The aim is a maximum zone-centre phonon frequency without LO shift of 372 cm⁻¹, within 20 cm⁻¹, among 12 crystals with the wurtzite structure. Each candidate gets its own PBEsol calculation in VASP. Bulk moduli for each candidate, from earlier calculations:

```
candidate  bulk modulus (GPa)
ZnSe                       66
LiBr                       21
CuBr                       54
MgSe                       48
WN                        323
AgI                        34
ZnO                       145
CuI                        49
HgSe                       51
CuH                       127
GaP                        84
MgO                       114
```

Among crystals with the wurtzite structure, a higher bulk modulus has mostly gone with a higher maximum zone-centre phonon frequency without LO shift in earlier results, so the choice is made with that in mind. A first calculation on MgO returns 526 cm⁻¹. The result lies above the target, so the search moves to a lower bulk modulus. ZnSe, at 66 GPa, gives 214 cm⁻¹. A linear estimate from the last two results places the target near a bulk modulus of 90 GPa. The closest remaining candidate is GaP (84 GPa), which gives 366 cm⁻¹. This is the crystal we were looking for, so the search stops here.